Objective: a mean nearest-neighbour distance of 2.748 Å ± 0.002 Å for In2Se3 (R-3m), reached by adjusting the biaxial strain in the (0001) plane. Method: PBE+D3(BJ), run in GPAW. No settings other than -1.5, 0, +1.5 and +3 % can be run.

Run 1 at -1.5 %: 2.701 Å. Status: the value is too low. It is known that stretching a crystal usually moves its atoms apart. Setting 0 % lies on the side this indicates, and its result is 2.716 Å. A straight line through the last two runs reaches the target at about +3.2 %. The nearest available setting, +3 %, gives 2.748 Å. That meets the target of 2.748 Å within the set tolerance, so no further runs are needed.